Using Quantum ESPRESSO 7.5 with PBEsol, a series of runs is made to locate the pressure at which the Fermi velocity of SiGePbC (R3m) matches 10.6 ×10⁵ m/s to within 0.1 ×10⁵ m/s. Calculations can be run only at the following settings: 0, 4, 8 and 16 GPa.

A first calculation at 4 GPa returns 9.7 ×10⁵ m/s.

That is too low, but which way to go is not yet known from one run. A trial at 0 GPa gives 9.2 ×10⁵ m/s.

A straight line through the last two runs reaches the target at about 11.2 GPa. The nearest available setting is 8 GPa, which gives 10.1 ×10⁵ m/s.

Fitting a straight line to the last two results puts the target at roughly 12.4 GPa. The closest setting that can be used is 16 GPa, and it gives 10.6 ×10⁵ m/s.

With this the target of 10.6 ×10⁵ m/s is met to within tolerance, and no further runs are needed.

A summary of the runs, in the order in which they were undertaken, is given in the following table.

```
pressure (GPa)  mean Fermi velocity (×10⁵ m/s)
4                                          9.7
0                                          9.2
8                                         10.1
16                                        10.6
```